For ZnO (wurtzite), I want to know at which biaxial strain in the (10-10) plane the minimum direct gap equals 2.291 eV to within 0.005 eV. I run Quantum ESPRESSO with HSE06 at a series of settings to find out. Before these calculations, the structures had been relaxed with r2SCAN. I have set up calculations at -0.8, 0, +0.8 and +1.6 % only. Settings between these values are not possible.

At 0 % I get 2.342 eV. This is too high. One run does not tell me which direction to go, so I made a second run at +1.6 %, which gives 2.245 eV.

Fitting a line to the last two runs puts the target at about +0.84 %, so I went to +0.8 % as the nearest setting. It gives 2.294 eV. With that, the target of 2.291 eV is met within the tolerance, after three runs in total.